**YSbTe4 (P-6m2): choice of pressure for a target density**

This entry looks for the pressure at which YSbTe4 (P-6m2) has a density of 5.857 g/cm³, within 0.040 g/cm³. The runs use PBE in GPAW. Runs are available only at 0, 1.5, 3 and 4.5 GPa.

The first run, at 4.5 GPa, gives 6.605 g/cm³.

A value that is too high calls for a change of setting. It is known that pressure raises the density. This points to 3 GPa. With 3 GPa, the value is 6.391 g/cm³.

A linear estimate from the last two runs puts the target near -0.7 GPa. The run is made at 0 GPa, the closest available setting. The result is 5.861 g/cm³.

The result meets the target within the tolerance. No further runs are needed.